The biaxial strain in the (001) plane at which the maximum atomic spin moment of CdFe2O4 (I4_1/amd) reaches 3.709 μB, within 0.005 μB, was determined from PBE calculations performed with SIESTA 5.4.2. The atomic positions and cell parameters had been optimized with PBEsol before these calculations were performed. The available settings are restricted to -2, -1, 0, +1 and +2 %.

At 0 %, a value of 3.734 μB was obtained.

The value was too high. To establish the direction of the change, a further run was carried out at −1 %, which gave 3.708 μB.

The condition is fulfilled at −1 %, where 3.708 μB was found. In total, two runs were required.